# Finding the pressure that gives HfTaSnS6 (P3m1) a chosen density

Runs in GPAW with PBE+D3(BJ) are used to find the pressure at which the density of HfTaSnS6 (P3m1) comes to 6.218 g/cm³, to within 0.020 g/cm³. Calculations are limited to 0, 1, 2, 3 and 4 GPa.

A first run is made at 1 GPa. It gives 6.095 g/cm³. The value so far is too low. Since pressure raises the density, the next setting is 2 GPa, on the side this points to. It gives 6.224 g/cm³. This is close enough, and the search ends.